The goal is an effective electron mass of 0.24 mₑ, within 0.05 mₑ. We test 14 crystals that contain oxygen one by one, using r2SCAN in VASP 6.6.1. Earlier calculations provide the following values of band gap.

```json
[
  {"candidate": "Mg2Ge3O8 (C2/m)", "band gap (eV)": 4.1},
  {"candidate": "KLaGeO4 (P4/nmm)", "band gap (eV)": 2.1},
  {"candidate": "LiAlO2 (Pna2_1)", "band gap (eV)": 5.9},
  {"candidate": "K4Na4ICl3O2 (Amm2)", "band gap (eV)": 1.7},
  {"candidate": "Zr2HfSnO8 (C222)", "band gap (eV)": 4.7},
  {"candidate": "GaSnBO4 (Pnma)", "band gap (eV)": 3.4},
  {"candidate": "Ca6Si2SO (C2/m)", "band gap (eV)": 0.9},
  {"candidate": "YGaO3 (C2/m)", "band gap (eV)": 4.1},
  {"candidate": "LaAl2BiO6 (R32)", "band gap (eV)": 3.2},
  {"candidate": "Al2PbB2O7 (R32)", "band gap (eV)": 5.0},
  {"candidate": "Mg2NbAlO6 (Fm-3m)", "band gap (eV)": 2.4},
  {"candidate": "LuTaO4 (Immm)", "band gap (eV)": 3.5},
  {"candidate": "Mg2P2O7 (C2/m)", "band gap (eV)": 6.4},
  {"candidate": "Sr3WO6 (R-3)", "band gap (eV)": 3.7}
]
```

This trend holds for crystals that contain oxygen in earlier results: a larger band gap mostly means a larger effective electron mass. It guides the next choice. The first candidate is Zr2HfSnO8. Its effective electron mass comes out at 1.03 mₑ. Too high, so a crystal with a smaller band gap is tried: Mg2NbAlO6, at 2.4 eV, which gives 0.35 mₑ. A linear estimate from the last two results points to a band gap near 2.0 eV. The closest remaining candidate is KLaGeO4 (2.1 eV). Its result is 0.39 mₑ. For KLaGeO4, the value went the wrong way. The band gap alone does not decide the result. We continue. Since the value is too high, we try K4Na4ICl3O2. Its band gap of 1.7 eV is smaller. The result is 0.43 mₑ. The result for K4Na4ICl3O2 moved away from the target, against the rule of thumb. So band gap is not all that counts. The search goes on. Since the value is too high, we try Ca6Si2SO. Its band gap of 0.9 eV is smaller. The result is 0.26 mₑ. It meets the target within the tolerance. The search ends after five runs.